# Which of the crystals of space group P2/m has the wanted transverse speed of sound

We're looking among 10 crystals of space group P2/m for one with a transverse speed of sound of 3.6 km/s, give or take 0.1 km/s. Each candidate is calculated with PET-OMat-S in UPET 0.3.1, one after the other.

The mean atomic mass of every candidate is known in advance, so here it is.

```
candidate    mean atomic mass (u)
In6CoCu2Pd3                   100
Hf4Si3Ge                      109
Nb3W                          116
PdPtTe2S2                     103
Co2Cu                          60
TiNb2N3                        46
CaY2Se4                        76
Al8Cd2NiPt                     58
LaAlAu3Si                     131
Hf2TiCrN4                      64
```

We can lean on what is known for crystals of space group P2/m. There, those with a higher mean atomic mass have mostly shown a lower transverse speed of sound, and this guides the choice.

Let's begin with Al8Cd2NiPt. Its transverse speed of sound is 2.3 km/s. The value is below the target, so we move to TiNb2N3, with its lower mean atomic mass of 46 u. It gives 3.6 km/s. This is close enough to the target of 3.6 km/s, so the search can stop with this crystal.